Goal: among 11 point defects in crystals that contain selenium, find one with a maximum gap near the Fermi level of 0.5 eV within 0.1 eV. Each candidate is calculated in turn with LDA using VASP. From earlier calculations, each candidate has a known distance to the site's neighbours:

| candidate | crystal structure | defect | mean distance to neighbours (Å) |
|---|---|---|---|
| SiSeS | – | Bi-doped, sheet, cell of 36 atoms | 2.853 |
| Cd4Te2SeS | Pmm2 | 6.25% Ag | 2.618 |
| GaInTeSe | R3m | 25% I, −1.5% biaxial strain in the (0001) plane | 2.814 |
| Zn2SeS | P3m1 | 12.5% P | 2.277 |
| Mg4Se3S | R3m | Cl-doped, cell of 32 atoms | 2.612 |
| Mg3SeS2 | C2/m | As-doped, +2% biaxial strain in the (11-20) plane, cell of 24 atoms | 2.657 |
| Cd4PbSe5 | Imm2 | 12.5% Al | 2.408 |
| PbSe | rock salt | 25% I | 3.155 |
| Zn8SeS7 | P3m1 | P-doped, cell of 48 atoms | 2.270 |
| BiSbTeSe2 | – | As-doped, sheet, cell of 20 atoms | 2.762 |
| Cd8Se3S5 | Pm | Bi-doped, cell of 32 atoms | 2.787 |

Guiding the choice is a trend from earlier results for point defects in crystals that contain selenium: those with a larger distance to the site's neighbours mostly have a smaller maximum gap near the Fermi level. A first calculation, for Cd4PbSe5 with 12.5% Al, returns 0.9 eV. That is too high, so a crystal with a larger distance to the site's neighbours is next: Cl-doped Mg4Se3S, whose distance to the site's neighbours is 2.612 Å. It gives 2.3 eV. Against expectation, Cl-doped Mg4Se3S lands further from the target. Clearly distance to the site's neighbours alone does not decide, and the search continues. With the value too high, Bi-doped SiSeS is tried next for its larger distance to the site's neighbours of 2.853 Å. Result: 0.5 eV. The search ends here, after three runs: this crystal meets the target, 0.5 eV.